# Screening crystals of two elements by maximum zone-centre phonon frequency without LO shift

Among 10 crystals of two elements, the aim is one with a maximum zone-centre phonon frequency without LO shift of 128.4 cm⁻¹, within 20.0 cm⁻¹. Candidates are calculated one after another with PBE in the unnamed plane-wave code.

Previous calculations provide the volume per atom for all candidates, as follows:

```
candidate           volume per atom (Å³)
InSn (NiAs type)                   29.99
PbF2 (Pnma)                        16.97
NbZn3 (Cu3Au type)                 15.26
IrSi (P2_13)                       13.54
WO2 (rutile)                       11.24
IrO2 (rutile)                      10.87
SnC (wurtzite)                     16.41
Si9Ge (I-4m2)                      20.74
ZnPb (Pmma)                        25.29
CoSi (P2_13)                       10.87
```

Earlier results for crystals of two elements show that those with a larger volume per atom mostly have a lower maximum zone-centre phonon frequency without LO shift. I used this to choose the candidates.

1. The search begins with SnC, whose maximum zone-centre phonon frequency without LO shift is 615.1 cm⁻¹.
2. The result is above the target, so I took ZnPb, with a larger volume per atom of 25.29 Å³. It gives 140.6 cm⁻¹.

This is the crystal in question. The search is finished after two runs.